## Screening point defects in crystals that contain sulfur by change in volume per atom

The search covers 8 point defects in crystals that contain sulfur and looks for a change in volume per atom of 3.2 % ± 0.2 %. Each candidate gets its own PBE+D3(BJ) calculation in GPAW.

Earlier calculations supply the distances to the site's neighbours listed here for all candidates.

| candidate | crystal structure | defect | mean distance to neighbours (Å) |
|---|---|---|---|
| TaMoS4 | P-3m1 | Re-doped, cell of 36 atoms | 2.396 |
| HfSeS | P3m1 | Bi-doped, cell of 45 atoms | 2.855 |
| GeSeS | P-3m1 | Hf-doped, cell of 24 atoms | 2.535 |
| Ga4Te3S | P3m1 | Ge-doped, −2% biaxial strain in the (0001) plane, cell of 32 atoms | 2.617 |
| NbW3S8 | Pmm2 | Te-doped, cell of 24 atoms | 2.737 |
| Ga2SeS | P3m1 | Sb-doped, cell of 48 atoms | 2.589 |
| Al4Se3S | P3m1 | Si-doped, cell of 32 atoms | 2.410 |
| VS2 | CdI2 type | 25% Sb | 2.811 |

Earlier results on point defects in crystals that contain sulfur guide the selection. Where the distance to the site's neighbours is larger, the change in volume per atom is mostly larger as well. We start with Ge-doped Ga4Te3S. Its change in volume per atom comes out as −0.6 %. The value is too low. Next comes VS2 with 25% Sb, with a larger distance to the site's neighbours of 2.811 Å, and it gives 9.7 %. From a straight line through the last two points, the target falls at a distance to the site's neighbours of about 2.689 Å. We take Te-doped NbW3S8 (2.737 Å), the nearest one left, and get 3.2 %. The candidate Te-doped NbW3S8 meets the target with 3.2 %, after three runs.